Adjusting the volume per atom of Rb2Au2I5Cl (Cm) by biaxial strain in the (100) plane

At which biaxial strain in the (100) plane does Rb2Au2I5Cl (Cm) have a volume per atom of 38.1 Å³, within 0.1 Å³? Calculations with r2SCAN in VASP provide the answer. Runs exist for -3, -2, -1 and 0 % and for no other settings, so the question has to be answered on this grid.

A first calculation at 0 % yields 39.9 Å³. As stretching a crystal usually gives it more volume, and the present value is too high, the search moves towards −1 %. With this setting we obtain 39.2 Å³. Drawing a straight line through the last two results, we expect the target near −2.6 %. We run the closest available setting, −3 %, and obtain 38.1 Å³. This meets the target. The setting sought is −3 %, with 38.1 Å³, found after three runs.